Tuning the mean nearest-neighbour distance of Si2GeN4 (R3m) by pressure

For Si2GeN4 (R3m), the question is which pressure gives a mean nearest-neighbour distance of 1.853 Å within 0.002 Å. Each run is a MACE-MPA-0 calculation in MACE. The answer is limited to the computed settings, which are 0, 4, 8 and 16 GPa.

Starting at 16 GPa, the run gives 1.821 Å.

The value so far is too low. Since pressure usually brings the atoms closer together, the next run uses 4 GPa, which gives 1.845 Å.

Drawing a straight line through the last two runs puts the target near 0.0 GPa. The closest available setting is 0 GPa, which gives 1.854 Å.

With this run the target of 1.853 Å is reached within the tolerance, after three runs in all.